Question: which strain along [110] under uniaxial stress gives BN (zinc blende) a minimum direct gap of 9.205 eV, within 0.030 eV? It is answered by runs with r2SCAN in VASP 6.6.1. Only the following settings are available: -3, -2, -1 and 0 %.

The first run, at -3 %, gives 9.014 eV.

Result of the first run: too low, at an extreme setting. That leaves the settings on one side only. Next: -2 %, which gives 9.197 eV.

Since this lies within the tolerance of the target value, no further runs are needed.